### Selecting one of the films with (11-20) faces by its surface energy

The question is which of the 13 films with (11-20) faces reaches a surface energy of 1.174 J/m² within 0.060 J/m². Each candidate gets its own calculation with r2SCAN+rVV10 in the unnamed code.

The mean nearest-neighbour distance of each candidate is known from earlier calculations. The table lists it.

```
candidate           crystal structure    film  mean nearest-neighbour distance (Å)
Al4SbAsP2(11-20)                  R3m   4.0 Å                                 2.35
NaCoO2(11-20)                    R-3m   5.8 Å                                 1.95
SnPb2Se3(11-20)                 P-3m1  10.7 Å                                 2.90
SrTa2O6(11-20)                  P-31m  10.6 Å                                 1.97
InGaZnO4(11-20)                   R3m   5.0 Å                                 1.93
BaMg2As2(11-20)                 P-3m1   6.7 Å                                 2.76
InCu2Sb(11-20)                  P-6m2  12.6 Å                                 2.57
LiOsO3(11-20)                    R-3c   7.6 Å                                 1.85
BeCdTeSe(11-20)                  P3m1  12.5 Å                                 2.36
Ti2CoNi2Si4(11-20)               P3m1   3.8 Å                                 2.26
ZrZnN2(11-20)                    P3m1   9.8 Å                                 1.97
MoGeO2(11-20)                    R-3m   5.6 Å                                 2.02
LiTaO3(11-20)                     R3c   5.2 Å                                 1.86
```

Among films with (11-20) faces, those with a larger mean nearest-neighbour distance mostly have a lower surface energy. Earlier results show this. The search uses it. The first calculation, for NaCoO2(11-20), gives 2.209 J/m². That is too high. The next candidate has a larger mean nearest-neighbour distance. It is InCu2Sb(11-20), at 2.57 Å, and it gives 1.077 J/m². That is too low. The next candidate has a smaller mean nearest-neighbour distance. It is Al4SbAsP2(11-20), at 2.35 Å, and it gives 0.730 J/m². The result for Al4SbAsP2(11-20) moved away from the target, against the rule of thumb. So the mean nearest-neighbour distance is not all that counts. The search goes on. Since the result is too low, the next choice is MoGeO2(11-20), with a smaller mean nearest-neighbour distance of 2.02 Å. The calculation gives 1.201 J/m². This crystal is the one sought. No further candidates need checking.